### InCu2Au (F-43m): solving for the pressure at a given change in volume per atom

Question: at which pressure does the change in volume per atom of InCu2Au (F-43m) reach −5.108 %, within 0.300 %? We answer it with calculations using PBEsol in VASP 6.6.1. The available settings are 4, 8, 12 and 16 GPa. There are no runs at any other setting.

At 4 GPa, the result is −2.710 %. We started at one end of the settings and landed too high. So the search continues on the only side left, with 8 GPa, giving −5.032 %. Inside the tolerance. The search finishes after two runs.